For In2AsP (Pmn2_1), the question is at which share of In replaced by Ga the shear modulus reaches 33.24 GPa, within 1.00 GPa. Calculations with PBEsol in the unnamed code answer it one run at a time. It helps to keep in mind that the calculations cover just 0, 25, 50, 75 and 100 %, and nothing beyond these settings.

A first calculation at 50 % yields 36.17 GPa.
That is too high, and a single run does not show which way to move, so a second run is made at 100 %. It gives 47.26 GPa.
Since the last change made things worse, the next run goes the other way, to 25 %. The result is 31.03 GPa.
The target of 33.24 GPa lies between the results for 25 % and 50 %, two neighbouring settings, but neither of them comes within the tolerance. The closer of the two is 25 %, with 31.03 GPa. A straight line drawn between the two results would reach the target at about 36 %.